Of 13 crystals that contain zinc, I want the one whose elastic constant C13 is 28.5 GPa, within 2.0 GPa. Calculations with PBE in the unnamed plane-wave code are done for one candidate at a time.

Earlier calculations provide the formation energy for all candidates, listed here.

```
candidate          formation energy (eV/atom)
Mg6Zn2BN (P4/mmm)                      -0.017
MgZn2S3 (P3m1)                         -1.013
ZnHgTeS (P-4m2)                        -0.340
Mg4ZnO5 (R-3m)                         -2.401
LiZnFe2As2 (P4mm)                      -0.264
Li2MgZnAg4 (R-3m)                      -0.215
Mg5ZnSe6 (R3)                          -1.161
MgZn2Cd2S5 (R3m)                       -0.854
MgZnSeS (P3m1)                         -0.999
K4ZnBiAs (R3m)                         -0.410
HfZn2SnO6 (R3)                         -2.031
TiZnTeC (R3m)                           0.239
ZnCdSn2O6 (R3)                         -1.434
```

For crystals that contain zinc, those whose formation energy is higher have mostly had an elastic constant C13 that is lower, according to earlier results. That guides which candidate comes next.

The calculation for TiZnTeC, the first candidate, gives 23.2 GPa.

The value falls short, so I move to Li2MgZnAg4, where the formation energy is lower (-0.215 eV/atom). It gives 33.2 GPa.

The last two results, on a straight line, call for a formation energy near -0.002 eV/atom. Mg6Zn2BN comes closest with -0.017 eV/atom and gives 29.5 GPa.

So this is the crystal that fits the target of 28.5 GPa. The search ends after three runs.